Calculations with PBEsol in the unnamed code, one candidate at a time, look for a transverse speed of sound of 3.9 km/s within 0.1 km/s among 12 crystals of space group Pmma. Each candidate's volume per atom is already known from earlier calculations:

| candidate | volume per atom (Å³) |
|---|---|
| CoW | 12.69 |
| AlCuPd2 | 13.44 |
| VCrB4 | 7.56 |
| ZrTaN2 | 11.04 |
| VWB4 | 8.21 |
| ZrTaV4 | 15.26 |
| TaNbPd2 | 16.15 |
| SrCaGe2O6 | 10.72 |
| TaNbN2 | 10.44 |
| In3Ru2Pb | 21.35 |
| TaMoN2 | 10.15 |
| TaNbP2 | 15.72 |

In earlier results for crystals of space group Pmma, volumes per atom and transverse speeds of sound mostly move in opposite directions: a larger volume per atom usually means a lower transverse speed of sound. This guides the choice. Candidate 1 is ZrTaV4, with a transverse speed of sound of 1.6 km/s. Since the target is undershot, the next candidate is VWB4, whose volume per atom is smaller at 8.21 Å³, and it returns 4.5 km/s. A straight line through the last two results puts the target at a volume per atom of about 9.67 Å³. Nearest among those left is TaMoN2 (10.15 Å³), giving 3.9 km/s. Match found after three runs: this crystal meets 3.9 km/s within tolerance.